Which of 8 crystals of space group P-42m has a band gap of 2.920 eV, within 0.060 eV? The band gap is calculated with HSEsol in VASP, one candidate at a time. The crystal structures were relaxed beforehand with PBE, a different method from the one used for the values here. The following table gives the known mean atomic mass of every candidate.

| candidate | mean atomic mass (u) |
|---|---|
| ZrTiGe2O8 | 34.4 |
| GaInB2N4 | 32.8 |
| Y2GaInN4 | 52.3 |
| ZrHf2TiO8 | 52.0 |
| Al2GaInN4 | 36.8 |
| Ga4Sb2AsP | 78.5 |
| CaZnCd2O4 | 49.3 |
| Sc2GaInN4 | 41.3 |

For crystals of space group P-42m, previous results suggest a simple guide: where the mean atomic mass is higher, the band gap is mostly smaller. The candidates are picked with this in mind. The first candidate is Sc2GaInN4, with a band gap of 2.563 eV. Because this is too low, we try Al2GaInN4, which has a lower mean atomic mass (36.8 u), and obtain 2.923 eV. With this result the search is complete, and this is the crystal that was looked for.